Among 10 crystals that contain aluminium, we look for a shear modulus of 103.1 GPa, give or take 3.0 GPa. The candidates are calculated one after another using MACE-MPA-0 in MACE 0.3.16. Earlier work has given us the volume per atom for all candidates, shown in the following table.

```json
[
  {"candidate": "ScAl3Ga2B2N8", "structure": "Cm", "volume per atom (Å³)": 9.94},
  {"candidate": "Lu2MgAl", "structure": "Heusler", "volume per atom (Å³)": 23.58},
  {"candidate": "YAlRu3Si", "structure": "P6_3/mmc", "volume per atom (Å³)": 16.53},
  {"candidate": "Sr3Al2O6", "structure": "I4/mmm", "volume per atom (Å³)": 13.24},
  {"candidate": "Nb6AlIn", "structure": "Pm-3", "volume per atom (Å³)": 18.31},
  {"candidate": "Al4InN5", "structure": "R-3m", "volume per atom (Å³)": 9.31},
  {"candidate": "MgAlIn3CdO8", "structure": "R3m", "volume per atom (Å³)": 12.93},
  {"candidate": "Sc2AlIn2N5", "structure": "C2/m", "volume per atom (Å³)": 11.55},
  {"candidate": "Al3Ga2AsP4", "structure": "Imm2", "volume per atom (Å³)": 21.27},
  {"candidate": "AlAuS2", "structure": "R-3m", "volume per atom (Å³)": 19.90}
]
```

Among crystals that contain aluminium, a larger volume per atom has mostly gone with a lower shear modulus in earlier results, which helps us decide what to try.

We start with AlAuS2, whose shear modulus comes out as 31.0 GPa. We need to go up, so we try a smaller volume per atom: ScAl3Ga2B2N8 at 9.94 Å³, which gives 104.3 GPa. This crystal is the one we were looking for, and the search stops here.